A survey of crystals of two elements in search of a wanted maximum zone-centre phonon frequency without LO shift

Suppose we need a crystal with a maximum zone-centre phonon frequency without LO shift of 266.67 cm⁻¹, within 20.00 cm⁻¹, from a set of 11 crystals of two elements. Calculations with PBEsol in Quantum ESPRESSO 7.5 are done for one candidate after another. The mean atomic mass of each candidate is already known and is listed below.

```
candidate            mean atomic mass (u)
AgTe (zinc blende)                 117.73
B6Sb (R-3m)                         26.66
CdAu3 (Cu3Au type)                 175.83
ScRh (CsCl type)                    73.93
PbCl2 (fluorite)                    92.70
MgO (Pm-3n)                         20.15
HfGe (zinc blende)                 125.56
NiO (rock salt)                     37.35
CrP2 (P6/mmm)                       37.98
Ca2C (antifluorite)                 30.72
ScRu (CsCl type)                    73.01
```

For crystals of two elements, a higher mean atomic mass mostly goes with a lower maximum zone-centre phonon frequency without LO shift, as earlier results show. We use this to choose among the candidates.

1. Starting with ScRh, we obtain 197.10 cm⁻¹.
2. Being below the target, this points to a lower mean atomic mass, so we try ScRu at 73.01 u. It yields 219.74 cm⁻¹.
3. The value lies below the target, so the next candidate should have a lower mean atomic mass. We choose CrP2 (37.98 u) and obtain 265.10 cm⁻¹.

That settles the search: this crystal is the one that was looked for.